### Computational search for a given transverse speed of sound in crystals of space group R-3m

The transverse speed of sound of 12 crystals of space group R-3m is computed candidate by candidate at the WC level in SIESTA 5.4.2 until a value of 1.05 km/s within 0.20 km/s is obtained. Values of the volume per atom from earlier calculations are given below for all candidates.

| candidate | volume per atom (Å³) |
|---|---|
| MgZrN2 | 11.47 |
| Tl2BrCl | 33.59 |
| Ta2Al3Co | 14.50 |
| CaPbF4 | 15.08 |
| Sn2SeS3 | 24.27 |
| In2BrCl | 32.59 |
| Sr2AsBr | 32.10 |
| MgSnN2 | 11.55 |
| MgGeN2 | 9.75 |
| RbYS2 | 26.60 |
| Pb2SeS | 27.55 |
| KYS2 | 25.16 |

Earlier results for crystals of space group R-3m show that a larger volume per atom mostly goes with a lower transverse speed of sound, and this trend is used to guide the choice of candidates.

1. Calculation of the first candidate, Pb2SeS, gives 2.02 km/s.
2. The result lies above the target, and the next candidate is therefore Tl2BrCl, whose volume per atom is larger at 33.59 Å³. A value of 1.12 km/s is obtained.

This crystal is therefore the one sought, and the search was ended after two runs.